Which of 15 crystals of space group P4/mmm that contain platinum had a transverse speed of sound of 1.956 km/s, within 0.030 km/s? To find out, we calculated the transverse speed of sound of one candidate at a time, using EAM in LAMMPS. The mean nearest-neighbour distance of each candidate was already known from earlier calculations. We listed these values in the table below.

```
candidate  mean nearest-neighbour distance (Å)
FePdPt2                                   2.69
FeCo2Pt                                   2.56
FeAuPt2                                   2.72
CoNi6Pt                                   2.49
CoPt                                      2.62
CoNi2Pt3                                  2.59
Fe4Ni3Pt                                  2.51
Co6NiPt                                   2.51
Fe6CoPt                                   2.45
CuPt                                      2.62
FeCo6Pt7                                  2.61
NiPt2W                                    2.68
FeNi6Pt                                   2.49
Fe2Ni9Pt                                  2.49
Co5Ni2Pt3                                 2.54
```

We used a trend seen in earlier results for crystals of space group P4/mmm that contain platinum: those with a larger mean nearest-neighbour distance mostly had a lower transverse speed of sound. This guided which candidate we picked.

We started with CuPt. Its transverse speed of sound was 1.760 km/s.

Since the value was too low, the next candidate needed a smaller mean nearest-neighbour distance. We took FeCo2Pt (2.56 Å), which gave 1.937 km/s.

This was the crystal we had been looking for, so the search stopped here.